## Finding the biaxial strain in the (0001) plane that gives HfMoN2 (P-3m1) the wanted mean nearest-neighbour distance

Target for HfMoN2 (P-3m1): a mean nearest-neighbour distance of 2.2587 Å, within 0.0030 Å. I change the biaxial strain in the (0001) plane and calculate each setting with PBE in Quantum ESPRESSO. The settings open to me are -3, -1.5, 0, +1.5 and +3 %, and nothing else.

Run 1 at 0 %: 2.2295 Å.

The current value is too low, and stretching a crystal usually moves its atoms apart. That points me to +1.5 %, which came out at 2.2448 Å.

By a straight line through the last two results, the target lies at about +2.9 %. I ran the nearest setting, +3 %, and got 2.2600 Å.

This is within tolerance, so the search ends after three runs.